## A search among crystals of space group P2_1/m for a crystal with a given longitudinal speed of sound

This search looks among 13 crystals of space group P2_1/m for one whose longitudinal speed of sound is 5.041 km/s within 0.100 km/s, calculating candidates one by one with PET-OMat-S in UPET. For each candidate, the volume per atom has already been calculated, and these values are collected in the following table.

| candidate | volume per atom (Å³) |
|---|---|
| Hf2VC3 | 11.346 |
| Ru2SiGe | 14.330 |
| Ag3SiP7 | 19.111 |
| CoNiB2 | 7.910 |
| AgMo | 16.747 |
| Rb2Li2SeS | 25.698 |
| AlCo2Ni | 11.494 |
| ZrHfSiGe | 18.074 |
| HfTaSiGe | 16.946 |
| Co2NiPd | 12.062 |
| K6InAs3 | 34.730 |
| NiIrGe2 | 15.043 |
| NiRuGe2 | 14.458 |

For crystals of space group P2_1/m, earlier results indicate that the longitudinal speed of sound is mostly lower where the volume per atom is larger, and the search made use of this. Starting with CoNiB2, the calculated longitudinal speed of sound is 7.730 km/s. With the result too high, the search moves to Ag3SiP7, whose volume per atom of 19.111 Å³ is larger, and obtains 5.034 km/s. This is the crystal that was sought, and the search ends here.